The question here is at which share of Ga replaced by Al the lattice parameter a of Ga5Sb4As (Cm) reaches 14.14 Å, within 0.01 Å. We answer it with PBEsol calculations in VASP. Only the settings 0, 20, 60, 80 and 100 % were available for the runs.

Starting at 0 %, we obtain 14.12 Å. Since the value from the first run is too low and that run already used the end of the range, every remaining candidate lies on one side. The next candidate, 20 %, gives 14.14 Å. This is within the tolerance of the target, so the search ends here.